Finding the biaxial strain in the (001) plane at which Zr2HfTiN4 (Pmm2) reaches a chosen density

Our question concerns Zr2HfTiN4 (Pmm2): for which biaxial strain in the (001) plane is its density equal to 8.69 g/cm³, within a tolerance of 0.03 g/cm³? We answer it by calculation, using MACE with MACE-MPA-0. In the present case, a calculation can be run at -3, -1.5, 0, +1.5 and +3 % only.

Our starting point is 0 %, which gives 8.39 g/cm³. The current value is too low. From physics we expect the following: stretching a crystal usually lowers its density. Following this, we continue with −1.5 % and obtain 8.54 g/cm³. A linear estimate from the last two runs places the target near −3.0 %. The closest setting we can use is −3 %, and there the result is 8.69 g/cm³. The value agrees with the target of 8.69 g/cm³ within the tolerance, which concludes the search after three runs.